This search varies the strain along [001] under uniaxial stress for HfTi3O8 (P2). The target is a mean nearest-neighbour distance of 1.8879 Å, give or take 0.0006 Å. The calculations use PBEsol in Quantum ESPRESSO. The runs are limited to -2, -1, 0, +1 and +2 %.

The search begins with a run at −2 %, which gives 1.8851 Å.

The current value is too low. The next setting follows from physics, because stretching a crystal usually moves its atoms apart. We choose −1 %. It yields 1.8880 Å.

The result lies within the tolerance. No further runs are needed.